Which of 12 crystals that contain indium has a band gap of 2.80 eV, within 0.10 eV? Candidates are calculated one after another with PBEsol in SIESTA. The geometries used here come from an earlier relaxation with r2SCAN. The table lists the candidates with their known mean atomic masses.

```
candidate	structure	mean atomic mass (u)
Sc2GaInO6	R3	37.04
InAgSe2	P-4m2	95.16
In2O3	Ia-3	55.53
ScIn3C3	P-6m2	60.78
Sc2GaInSe6	R3	74.83
InAs	wurtzite	94.87
ScGa2InN4	P4mm	44.41
InPd6BBi	P-6	108.13
InBO3	R-3c	34.73
YSc4InN6	C2/m	38.97
In2CdF4	I4/mmm	59.72
In2CuAu2Sb	R3m	134.81
```

Earlier results for crystals that contain indium show that those with a higher mean atomic mass mostly have a smaller band gap. This guides the choice among the candidates.

YSc4InN6 comes first. Its band gap is 0.70 eV. The value is below the target. A candidate with a lower mean atomic mass, InBO3 at 34.73 u, gives 2.77 eV. Here the crystal that was looked for is found, and no further candidates are needed.